Crystals that contain calcium selected by longitudinal speed of sound

Calculations with MACE-MPA-0 in MACE 0.3.16, carried out for one candidate at a time, are used to find which of 12 crystals that contain calcium has a longitudinal speed of sound of 4.448 km/s within 0.200 km/s.

The mean atomic mass of each candidate is already known and is listed below.

```
candidate     structure  mean atomic mass (u)
RbCaYTe3           Cmcm                 99.54
CaLiBi     half-Heusler                 85.33
CaZnCd2O4         P-42m                 49.28
CsCaYTe3           Cmcm                107.45
CaMgCr4O8         F-43m                 28.60
BaCaTi2O6         Fm-3m                 36.91
CaCeZr2O7          Imma                 43.15
CaZn2O3           I-4m2                 36.47
CaBe6CdS8         P-42m                 28.94
KCa4AsO3          P-6m2                 35.81
CaPbC2O6            R-3                 36.73
Ca2SiO4          P2_1/c                 24.61
```

For crystals that contain calcium, previous results show a lower longitudinal speed of sound in most cases where the mean atomic mass is higher. This relation directs the search.

The search begins with CsCaYTe3, whose longitudinal speed of sound comes out as 2.522 km/s.

A result below the target calls for a crystal with a lower mean atomic mass. The next candidate, CaLiBi (85.33 u), gives 3.246 km/s.

Joining the two latest results by a straight line gives a mean atomic mass of roughly 48.61 u for the target. Among those left, CaZnCd2O4 (49.28 u) is nearest, and its result is 4.764 km/s.

The search ended without a match. The results so far and the rule that guided the search place the wanted crystal at a mean atomic mass between 49.28 u and 85.33 u, but none of the untried candidates lies in that range. The closest result was that of CaZnCd2O4, at 4.764 km/s.